# Screening crystals that contain aluminium for a target formation energy

Goal: a formation energy of −3.025 eV/atom, within 0.090 eV/atom, among 10 crystals that contain aluminium. Candidates are run singly with PBE in the unnamed code. Candidates and their mean atomic mass, known beforehand:

| candidate | structure | mean atomic mass (u) |
|---|---|---|
| Y2Sc2AlIn3N8 | P2 | 46.95 |
| Al2In6AsN7 | Cm | 57.24 |
| AlIn2N3 | P6_3mc | 49.77 |
| CaAlGa3O7 | P1 | 32.35 |
| ScAlMgO4 | R3m | 22.89 |
| Al2CoIr | P4/mmm | 76.28 |
| Hf4AlN3 | P6_3/mmc | 97.87 |
| AlB3Sb4 | P-43m | 68.31 |
| Y2Al8Co | P4/mmm | 41.15 |
| Sc2Al2InN5 | Cm | 32.87 |

Among crystals that contain aluminium, a higher mean atomic mass has mostly gone with a higher formation energy in earlier results. The search uses this to choose candidates.

Starting with AlIn2N3, the calculated formation energy is −0.268 eV/atom.

To bring the value down, ScAlMgO4 (mean atomic mass 22.89 u, so lower) is tried: −3.079 eV/atom.

The result lies within the tolerance, so the search stops at this crystal.